I have 10 crystals of space group R3 to choose from, and I want one with a minimum optical phonon frequency of 61.9 cm⁻¹ within 4.0 cm⁻¹. I compute the minimum optical phonon frequency for one candidate at a time, with PBEsol in VASP. I start from earlier calculations, which give the bulk modulus for every candidate:

| candidate | bulk modulus (GPa) |
|---|---|
| MgZnGe2O6 | 179.3 |
| Co3IrSi4 | 248.4 |
| Ag3SBr | 58.1 |
| Mg2TiGeO6 | 175.8 |
| Sc2GaInSe6 | 69.2 |
| Zr3Si3N8 | 159.1 |
| LuAlIn2O6 | 173.8 |
| ScIn3O6 | 171.1 |
| AlGa3O6 | 224.7 |
| HfZn2SnO6 | 184.8 |

Earlier results for crystals of space group R3 indicate that the minimum optical phonon frequency tends to be higher when the bulk modulus is higher, so I chose candidates with this in mind.

1. The first candidate is AlGa3O6, with a minimum optical phonon frequency of 165.2 cm⁻¹.
2. Above target, so the next candidate is Ag3SBr, with a lower bulk modulus of 58.1 GPa. It gives 54.9 cm⁻¹.
3. Drawing a straight line through the two latest results suggests a bulk modulus of roughly 68.7 GPa. The closest remaining crystal is Sc2GaInSe6, at 69.2 GPa, which yields 60.9 cm⁻¹.

This crystal is the one that matches the target of 61.9 cm⁻¹, so the search is complete.